### Search over biaxial strain in the (010) plane for a target minimum direct gap of ZnHgS2 (Cm)

For ZnHgS2 (Cm), the biaxial strain in the (010) plane is varied until the minimum direct gap comes to 0.612 eV, within 0.020 eV. The calculations use PBEsol+D3(BJ) in SIESTA. Calculations are limited to -1.5, -0.75, 0, +0.75 and +1.5 %.

Run 1, at 0 %: 0.711 eV. Too high. To find the direction, a second run follows at +0.75 %, giving 0.640 eV. Moving further the same way, to +1.5 %, gives 0.564 eV. The target, 0.612 eV, lies between the results for +0.75 % and +1.5 %, which are adjacent settings. Both miss the tolerance. Closest: +0.75 % (0.640 eV). A straight line between the two points gives about +1.03 %.